## Tuning the electronic permittivity of MgV2O6 (C2/m) by pressure

At which pressure does the electronic permittivity of MgV2O6 (C2/m) come to 5.67? The answer is found by calculations with PBEsol in VASP 6.6.1. A deviation of up to 0.04 is accepted. The available settings are limited to 0, 2, 4 and 8 GPa.

The first run is at 0 GPa. It gives 4.12.

The first run used the setting at one end of the range, and its value is too low. Only settings on one side of it remain. The next run uses 2 GPa. It gives 5.59.

The direction was right, but the step was too small. A run at 8 GPa, further along, follows. The result is 5.80.

The linear estimate through the two latest points is 4.3 GPa. Rounded to an available setting, this is 4 GPa. The calculation there gives 5.68.

The target of 5.67 is reached within the tolerance. The search stops after four runs.